The question addressed here is at which share of As replaced by Sb the density of Al2AsP (Pm) reaches 3.06 g/cm³, within 0.02 g/cm³, and calculations with VASP 6.6.1 at the r2SCAN level are used to answer it. Only the settings 0, 33.3, 66.7 and 100 % are accessible to the calculations, which restricts the comparison to these points.

The opening run is made at 66.7 % and returns 3.36 g/cm³. The result exceeds the target, but one run alone does not reveal which way to move, so a further calculation at 0 % follows and gives 3.07 g/cm³. This value is within the tolerance of the target, so no further runs were needed, and the search was complete after two runs.